# Identifying a crystal with a given maximum zone-centre phonon frequency without LO shift among crystals of three elements

Among 13 crystals of three elements, we look for a maximum zone-centre phonon frequency without LO shift of 420 cm⁻¹, allowing a tolerance of 20 cm⁻¹. The maximum zone-centre phonon frequency without LO shift is computed with PBE in CP2K, one candidate at a time. The mean nearest-neighbour distance of each candidate is known from earlier calculations and is listed in the following table.

| candidate | structure | mean nearest-neighbour distance (Å) |
|---|---|---|
| Sr2SbCl | P3m1 | 3.087 |
| TiAlNi2 | Heusler | 2.554 |
| GeSb2Se4 | I-4m2 | 2.846 |
| Al4SbP3 | Amm2 | 2.425 |
| NbCuO3 | R-3 | 1.959 |
| Al2CuPd | P-3m1 | 2.542 |
| TaGaC2 | R3m | 2.023 |
| SnSiO4 | I-4m2 | 1.848 |
| WMoN2 | P6_3/mmc | 2.178 |
| Ta2ZnMo | Heusler | 2.787 |
| Pb3SeS2 | P-3m1 | 3.025 |
| SiGeSn2 | P3m1 | 2.607 |
| Ta3NbC4 | Pm-3m | 2.231 |

Earlier results for crystals of three elements show that those with a larger mean nearest-neighbour distance mostly have a lower maximum zone-centre phonon frequency without LO shift. This tendency guides the choice among the candidates. The search begins with Ta2ZnMo. Its maximum zone-centre phonon frequency without LO shift is 201 cm⁻¹. The result lies below the target. Moving to a smaller mean nearest-neighbour distance, we calculate Al4SbP3 (mean nearest-neighbour distance 2.425 Å) and find 420 cm⁻¹. This value agrees with the target of 420 cm⁻¹ within the tolerance, so this crystal is the one looked for.